### Volume per atom of Cs4SnS4 (P-43m) as a function of share of S replaced by Te

The share of S replaced by Te at which the volume per atom of Cs4SnS4 (P-43m) comes to 38.63 Å³, within 0.60 Å³, is sought. Calculations were performed with PET-OMAD-S in UPET 0.3.1. No settings other than 0, 25, 50, 75 and 100 % were considered in the calculations.

The value obtained in the first run, at 75 %, is 45.54 Å³. As the value is too high and a single run gives no direction, a further run at 25 % is required. It gives 39.87 Å³. Since the target was approached but not reached, the setting is moved further, to 0 %. This gives 36.76 Å³. Between the neighbouring settings 0 % and 25 % the result passes through the target 38.63 Å³, but neither setting gives a value within the tolerance. A straight line through the two results meets the target at about 15 %. The closer setting is 25 %, with 39.87 Å³.